A wanted ionisation energy among films with (10-10) faces

Among 10 films with (10-10) faces, which one comes to an ionisation energy of 7.03 eV, within 0.09 eV? To find out, r2SCAN calculations are run in the unnamed code, one crystal at a time. The crystal structures were relaxed beforehand with PBEsol, a different method from the one used for these values.

The table below collects the band gap for every candidate, as found in earlier calculations.

| candidate | crystal structure | film | band gap (eV) |
|---|---|---|---|
| AlGa3In2N6(10-10) | P31m | 4.9 Å | 1.08 |
| Cs5RbCl6(10-10) | P-3m1 | 12.6 Å | 4.01 |
| K2RhF6(10-10) | – | 10 Å, K at the surface | 0.41 |
| CrF3(10-10) | R-3c | 5.7 Å | 1.28 |
| Hf3As2S3(10-10) | P-62m | 6.2 Å | 0.17 |
| CsKRhF6(10-10) | – | 10 Å, Cs at the surface | 0.37 |
| Sn3Te2Se(10-10) | P-3m1 | 7.6 Å | 0.61 |
| RbKRhF6(10-10) | – | 10 Å, Rb at the surface | 0.39 |
| Ga4InN5(10-10) | – | 14 Å, In at the surface | 0.82 |
| WTeO6(10-10) | R-3 | 7.3 Å | 1.39 |

For films with (10-10) faces, earlier results suggest that band gap and ionisation energy rise together: a larger band gap usually means a higher ionisation energy. This is how the candidates are chosen.

1. The first candidate is RbKRhF6(10-10), with an ionisation energy of 5.30 eV.
2. Too low, so a larger band gap is wanted next. CrF3(10-10), with 1.28 eV, gives 7.00 eV.

This crystal is the one that was looked for, so the search stops here.